The question is this. At what pressure does the lattice parameter b of AuBiCl4 (Cmmm) reach 9.48 Å, within 0.06 Å? We answer it with SevenNet-0+D3(BJ) calculations in SevenNet. We can only run the calculations at 0, 1.5, 3 and 6 GPa.

Run one, at 0 GPa, returns 10.01 Å. So far the value is too high. Since pressure usually shortens the lattice parameters, the search moves to 3 GPa. The result is 9.50 Å. This meets the target of 9.48 Å. We stop here.